Question: which of 13 crystals that contain zinc has an effective electron mass of 0.517 mₑ, within 0.020 mₑ? The effective electron mass is calculated with PBE in Quantum ESPRESSO, one candidate at a time. Known band gap, taken from earlier calculations, per candidate:

| candidate | band gap (eV) |
|---|---|
| HfZnF6 (Fm-3m) | 6.200 |
| MgZnCd2Te4 (Cm) | 0.994 |
| Mg8ZnCdO10 (C2/m) | 2.642 |
| ScZn3InO6 (R3m) | 1.308 |
| NbVZnCdO7 (P1) | 2.848 |
| ZnIn2Te4 (I-4) | 0.832 |
| ZnCd4Te5 (Imm2) | 0.611 |
| La4ZnHgSe8 (I-4) | 1.448 |
| Zn2SnO4 (Imma) | 0.872 |
| MgZn7S8 (P3m1) | 2.180 |
| K2MgZnF6 (Fm-3m) | 5.544 |
| Zn5BeO6 (P31m) | 1.275 |
| ZnSO4 (F-43m) | 4.225 |

Earlier results for crystals that contain zinc show that a larger band gap mostly goes with a larger effective electron mass. This guides the choice. ZnCd4Te5 is calculated first. It gives 0.055 mₑ. Below the target. A larger band gap is needed, so Mg8ZnCdO10 comes next, with 2.642 eV. Its result is 0.322 mₑ. A linear estimate from the last two results gives a band gap of about 4.125 eV. The nearest candidate left is ZnSO4 (4.225 eV). Result: 0.512 mₑ. This is the one that was looked for, with the target of 0.517 mₑ met.